Which of these 9 crystals with the zinc-blende structure reaches a minimum direct gap of 5.02 eV? A miss of up to 0.20 eV is allowed. We compute the minimum direct gap of one candidate after another, using GLLB-SC in GPAW 26.7.0. Structural relaxation was done first, with HSE06, not with the method used for the values here. We start from the mean atomic mass, which is known for all candidates:

```
candidate,mean atomic mass (u)
GaN,41.87
ZnTe,96.49
BN,12.41
BeTe,68.31
MgSe,51.64
InP,72.90
CdSe,95.69
BeSe,43.99
CdTe,120.00
```

Earlier work on crystals with the zinc-blende structure helps here. In those crystals, the minimum direct gap mostly falls as the mean atomic mass rises. So we pick candidates accordingly. The first candidate is BN. Its minimum direct gap comes out at 11.42 eV. This is above the target. Next comes InP, whose mean atomic mass is higher: 72.90 u. It gives 1.39 eV. A straight line through the last two results puts the target at a mean atomic mass of about 51.01 u. Of the candidates left, MgSe comes nearest, at 51.64 u, and it gave 4.99 eV. This crystal meets the target of 5.02 eV. The search is complete.